Among 14 single layers, the search is for a crystal with an in-plane Young's modulus of 89 N/m, allowing 3 N/m. Each candidate's in-plane Young's modulus is computed in turn with SevenNet-0 in SevenNet.

Earlier calculations provide the mean nearest-neighbour distance of each candidate, as listed below.

| candidate | mean nearest-neighbour distance (Å) |
|---|---|
| ZrPtSn2Te2Se4S2 | 2.59 |
| BiOF | 2.44 |
| PtTe2 | 2.71 |
| LiClO4 | 1.56 |
| MgCl2 | 2.47 |
| VAsSe4 | 2.52 |
| InBr | 3.10 |
| BN | 1.45 |
| GeSeS | 2.47 |
| CrBrO | 2.19 |
| Ge3SnC4 | 1.93 |
| InBiS3 | 2.67 |
| InBiSe3 | 2.79 |
| InBiTe3 | 3.02 |

The choice of candidates is guided by a trend seen in earlier results for single layers, in which a larger mean nearest-neighbour distance is mostly accompanied by a lower in-plane Young's modulus.

The first calculation, for GeSeS, yields 47 N/m. The result falls short of the target, and the search turns to a smaller mean nearest-neighbour distance. The choice is CrBrO, at 2.19 Å, which yields 90 N/m. With this value close to 89 N/m, the search has found its crystal after two runs.